# Screening of crystals of four elements for a wanted transverse speed of sound

Calculations with SOGGA in VASP are made for one candidate at a time, to find which of 13 crystals of four elements has a transverse speed of sound of 1.5 km/s within 0.1 km/s.

The mean atomic mass of each candidate is already known and is listed below.

| candidate | mean atomic mass (u) |
|---|---|
| InAgTeSe (I2_12_12_1) | 107 |
| Mg2GaAgSe4 (I-42m) | 68 |
| Hf2SiGeO8 (I-4m2) | 49 |
| Zn2BeSeS2 (I-4m2) | 47 |
| Zr2SiGeO8 (I-4m2) | 34 |
| Mg2AlCuSe4 (I-42m) | 57 |
| YSc2InN4 (P4/mmm) | 44 |
| CuAgSi4P6 (Cm) | 39 |
| MgZn2SeS2 (I-4m2) | 50 |
| Ti2Co3PtIr2 (C2/m) | 107 |
| Al4SeC2S (I-4) | 30 |
| In4SeC2S (I-4) | 74 |
| NaGa2AgSe4 (I-4) | 73 |

For crystals of four elements, a higher mean atomic mass has mostly been found together with a lower transverse speed of sound. The next candidate is chosen on this basis. In4SeC2S is calculated first and yields 2.5 km/s. The result exceeds the target, and a candidate with a higher mean atomic mass is therefore chosen, namely InAgTeSe (107 u). It yields 1.5 km/s. With this result, the search is concluded. This crystal meets the target.